The biaxial strain in the (0001) plane at which RhTe2 (CdI2 type) reaches a target density

Calculations with PBE+rVV10L in VASP 6.6.1 locate the biaxial strain in the (0001) plane at which the density of RhTe2 (CdI2 type) comes to 8.368 g/cm³, accepting a deviation of 0.020 g/cm³. We compute this quantity only at -2.4, -1.2, 0, +1.2 and +2.4 %.

The first run, at 0 %, gives 8.213 g/cm³.

With the current value too low, we turn to -2.4 %, because stretching a crystal usually lowers its density. This run yields 8.373 g/cm³. This run satisfies the tolerance and completes the search.